Among 11 films with (110) faces that contain nitrogen, we seek one with a band gap of 1.61 eV (within 0.10 eV). Candidates are calculated singly, with r2SCAN in VASP, until one meets this. Earlier calculations give the mean nearest-neighbour distance for every candidate, as set out in the following table.

```
candidate	crystal structure	film	mean nearest-neighbour distance (Å)
NbN(110)	I4_1md	4.1 Å	2.08
HfTiN2(110)	P4/mmm	6.6 Å	2.13
CuSi2N3(110)	Cmc2_1	4.7 Å	1.71
AlN(110)	rock salt	21.5 Å	1.98
TaNO(110)	P2_1/c	10.5 Å	1.99
LiSi2N3(110)	Cmc2_1	4.6 Å	1.72
MgTaN2(110)	P4/mmm	8.7 Å	2.11
GaN(110)	rock salt	13.4 Å	2.05
ZrTiN2(110)	P4/mmm	11.0 Å	2.16
Mg3BN3(110)	P4/mmm	10.9 Å	1.74
CuPN2(110)	I-42d	4.6 Å	1.67
```

Within films with (110) faces that contain nitrogen, earlier calculations suggest that a larger mean nearest-neighbour distance usually comes with a smaller band gap. That tendency guides which candidate is tried next.

First, HfTiN2(110) is calculated, giving 0.00 eV. That is too low, so the next candidate is a crystal with a smaller mean nearest-neighbour distance: AlN(110), whose mean nearest-neighbour distance is 1.98 Å. It gives 1.66 eV. This crystal meets the requirement, and the search is complete.